Tuning the strain normal to the plane of CrRe2 (P-3m1) by biaxial strain in the (10-10) plane

The biaxial strain in the (10-10) plane is sought at which the strain normal to the plane of CrRe2 (P-3m1) comes to 1.9 %, to within 0.2 %. Runs use LDA with VASP. Calculations are available only at -2.4, -1.2, +1.2 and +2.4 %.

Starting at -1.2 %, the run gives 1.2 %. So far the value is too low. It is known that a crystal that is stretched in a plane usually gets thinner across it. Accordingly -2.4 % is tried next and yields 2.4 %. Neither -2.4 % nor -1.2 %, two neighbouring settings, gives a result within the tolerance, although the target of 1.9 % lies between them. Setting -2.4 % is closer, with 2.4 %. The target would be reached at about -1.9 % on a straight line between the two.